Calculations with PBEsol in the unnamed code search 13 bromine-doped crystals for a change in volume per atom of 1.08 %, within 0.20 %, one candidate at a time.

The table below collects the distance to the site's neighbours of every candidate, taken from earlier calculations.

```
candidate,crystal structure,defect,mean distance to neighbours (Å)
C,diamond,"Br-doped, cell of 54 atoms",1.94
CaO,rock salt,"Br-doped, cell of 32 atoms",2.64
CdCu2SiTe4,I-42m,"Br-doped, cell of 32 atoms",2.70
Zn5CdTe3Se3,P3m1,"Br-doped, cell of 36 atoms",2.73
Ge,diamond,"Br-doped, cell of 54 atoms",2.76
Mg2SnS3,P-3m1,"Br-doped, cell of 54 atoms",2.92
HfO2,P2_1/c,"Br-doped, cell of 24 atoms",2.54
La2O3,P-3m1,"Br-doped, cell of 45 atoms",2.81
Cd4Te3S,Pmm2,"Br-doped, cell of 32 atoms",2.91
RuO2,P4_2/mnm,"Br-doped, cell of 24 atoms",2.29
Hf5Te4,I4/m,"Br-doped, cell of 27 atoms",2.85
ZnAg2SnS4,Pmn2_1,"Br-doped, cell of 32 atoms",2.77
Ga2Ag2TeS3,C2,"Br-doped, cell of 32 atoms",2.76
```

The search draws on a trend among bromine-doped crystals: in earlier results, those with a larger distance to the site's neighbours mostly show a smaller change in volume per atom. For the first candidate, Br-doped C, the calculation gives 5.03 %. The value lies above the target, and Br-doped HfO2, with a larger distance to the site's neighbours of 2.54 Å, comes next. The calculation yields 4.15 %. To bring the result down, the next candidate is Br-doped Cd4Te3S, whose distance to the site's neighbours of 2.91 Å is larger. It gives 2.51 %. Too high, so we pick a crystal with a larger distance to the site's neighbours. The choice is Br-doped Mg2SnS3, at 2.92 Å, which gives 0.95 %. This matches the target of 1.08 %, and the search stops after four runs.